# Log: volume per atom of AlBN2 (Cm) as a function of share of Al replaced by In

Using PBEsol in VASP 6.6.1, I vary the share of Al replaced by In until the volume per atom of AlBN2 (Cm) is 11.545 Å³ to within 0.100 Å³. My runs have to be done at one of 0, 33.3, 66.7 and 100 %.

Run 1 at 66.7 %: 10.649 Å³. Below target. One run is not enough to choose a direction, so next is 100 %, giving 11.585 Å³. Good enough: the result is within tolerance, and I made two runs in total. Exactly 11.545 Å³ would come at about 98.6 %, interpolating between runs.